**Tuning the density of Co6Pd (C2/m) by biaxial strain in the (001) plane**

This study addressed the biaxial strain in the (001) plane required for a density of 9.644 g/cm³ in Co6Pd (C2/m), within 0.020 g/cm³. The density was calculated with PBEsol using VASP. Only the settings -2.4, -1.2, 0, +1.2 and +2.4 % were available for the calculations.

We started at 0 % and obtained 9.873 g/cm³. Because stretching a crystal usually lowers its density and the last result was too high, the search proceeded to +1.2 %. This run gave 9.760 g/cm³. A linear estimate from the last two runs placed the target near +2.4 %. The run at +2.4 %, the closest available setting, yielded 9.654 g/cm³. The result was accordingly accepted as matching the target of 9.644 g/cm³, and the search was stopped.